Using VASP 6.6.1 with PBE, the minimum direct gap is calculated for candidates from 9 crystals that contain barium, one at a time, until one reaches 1.36 eV within 0.20 eV.

The formation energy of each candidate is known from earlier calculations and is listed below.

| candidate | structure | formation energy (eV/atom) |
|---|---|---|
| Ba3CdF8 | Pm-3m | -3.43 |
| BaZr2PbO6 | Cmmm | -2.88 |
| BaPt2Se3 | P4_12_12 | -0.89 |
| BaCd2AsP | P4mm | -0.50 |
| BaSe | rock salt | -2.08 |
| Ba3CaF8 | Pm-3m | -3.88 |
| Ba2Hf3PbO9 | P4/mmm | -3.11 |
| BaTiF6 | R-3 | -3.66 |
| Ba2MgTeO6 | Fm-3m | -2.30 |

Previous results show a tendency, within crystals that contain barium, for a higher formation energy to go with a smaller minimum direct gap. This informs the order in which candidates are examined.

Ba3CaF8 is taken first, and its minimum direct gap is 6.22 eV.

Since the result is above the target, BaPt2Se3 is chosen next for its higher formation energy of -0.89 eV/atom. Its result is 0.84 eV.

The value falls short of the target, so the next candidate should have a lower formation energy. BaSe, at -2.08 eV/atom, gives 2.20 eV.

On the basis of the search rule and the values obtained, the required formation energy lies between -2.08 eV/atom and -0.89 eV/atom. None of the candidates not yet calculated has a formation energy in this interval, and the search therefore stops here. The nearest value obtained was 0.84 eV, for BaPt2Se3.